At what pressure does Cu (fcc) have a mean nearest-neighbour distance of 2.5636 Å, within 0.0010 Å? Calculations with PW91 in VASP 6.6.1 answer this. Runs exist for 0, 1.5, 3 and 4.5 GPa only.

Starting at 4.5 GPa yields 2.5467 Å. It is known that pressure usually brings the atoms closer together. With the current value too low, the next run uses 3 GPa and yields 2.5549 Å.

On a straight line through the previous two results the target falls at about 1.4 GPa. Running at 1.5 GPa, the nearest setting, gives 2.5636 Å. That result meets the target of 2.5636 Å within the tolerance, so no further runs are needed.